# Candidates from crystals that contain oxygen for a required volume per atom

Using PBE+D3(BJ) in Quantum ESPRESSO 7.5, calculate the volume per atom of 14 crystals that contain oxygen one by one until one comes to 13.058 Å³ within 0.400 Å³. The mean atomic mass of each candidate is already known:

```
candidate               mean atomic mass (u)
GaHgO2 (P4mm)                             76
Sr2MgCu2Bi2O8 (I4/mmm)                    58
H3OF (Pnma)                                8
AuHg3SO (Pmm2)                           141
AgAsO2 (P4mm)                             54
MgZnH4O4 (C2/m)                           16
Ca2CuBr2O2 (I4/mmm)                       48
MgSnO2 (P4/nmm)                           44
GaAuO2 (P4mm)                             75
SiGeO4 (Cmmm)                             27
InBiO2 (P4mm)                             89
AuO2 (rutile)                             76
NaHO (P4/nmm)                             13
ZnI2O6 (P3)                               46
```

Guide for the search: among crystals that contain oxygen, the mean atomic mass and the volume per atom have mostly risen together in earlier results, a higher mean atomic mass going with a larger volume per atom.

Began with H3OF and got 8.250 Å³. Result below target. Next candidate AgAsO2, whose mean atomic mass of 54 u is higher. It gives 13.105 Å³. Match found: this is the crystal that was looked for. Search closed.